# Biaxial strain in the (0001) plane needed for a given maximum zone-centre phonon frequency without LO shift in HgCdTe2 (P3m1)

Search over biaxial strain in the (0001) plane for HgCdTe2 (P3m1). Target maximum zone-centre phonon frequency without LO shift: 147.2 cm⁻¹ ± 0.4 cm⁻¹. Method LDA, program CP2K. Runs are possible only at -2, -1, 0, +1 and +2 %.

The starting run, at -2 %, yields 157.6 cm⁻¹. Too high on the first run, which already used an extreme setting. The search can only continue on the opposite side. -1 % gives 154.8 cm⁻¹. Drawing a line through the last two results gives about +1.7 %. At +2 % the result is 147.3 cm⁻¹. The target is met within tolerance after three runs. No further runs.